Calculations (PBEsol, the unnamed code) are used to find at which uniaxial strain along z the pressure of KMgF3 (cubic perovskite) equals 0.42 GPa, to within 0.10 GPa. No settings other than -3, -2.4, -1.8, -1.2 and -0.6 % can be run.

Run 1, at -2.4 %: 1.94 GPa. Because stretching a crystal lowers the pressure in it, and the value obtained so far is too high, the search was moved to -1.8 %. This run gave 1.41 GPa. The last two runs, joined by a straight line, put the target near -0.68 %. At -0.6 %, the nearest available setting, 0.45 GPa is obtained. The result lies within the tolerance of the target, so the search was ended after three runs.